Finding a crystal with the required band gap on the k-point mesh among crystals of four elements

The band gap on the k-point mesh is to be 0.60 eV, within 0.09 eV, for one of 12 crystals of four elements. Candidates are calculated singly with PBE+U, using VASP 6.6.1. A gap below 0.1 eV counts as zero.

Earlier calculations give the formation energy of each candidate, listed below.

```
candidate             formation energy (eV/atom)
SrCrSi2O7 (Cmcm)                           −2.94
LiMnInF6 (P321)                            −2.96
TiCdFe2O6 (R3)                             −2.16
CsCdNiF6 (Imma)                            −2.42
YMnAgO4 (Pbcm)                             −2.19
Mn4CrGaO7 (P6_3/mmc)                       −2.04
Ta2VCo2O8 (C2/c)                           −2.56
MnZnCrO4 (C2/c)                            −2.12
TiFeAgO4 (Imma)                            −2.08
GdTbCd8Pd2 (Cmmm)                          −0.36
Li8Nd5Eu2Ge10 (Cmmm)                       −0.64
EuTmNiAs2 (P6_3mc)                         −1.08
```

Earlier results suggest that, for crystals of four elements, a higher formation energy usually comes with a smaller band gap on the k-point mesh, so we choose accordingly.

1. Candidate 1 is SrCrSi2O7, with a band gap on the k-point mesh of 0.94 eV.
2. Too high. We therefore take Ta2VCo2O8, whose formation energy is higher (−2.56 eV/atom), and obtain 1.30 eV.
3. For Ta2VCo2O8 the value moved the wrong way, so the formation energy is clearly not the only factor. The search carries on. Since the value exceeds the target, we choose a higher formation energy: Mn4CrGaO7 (−2.04 eV/atom), which gives 0.56 eV.

We have found the crystal matching 0.60 eV, after three runs.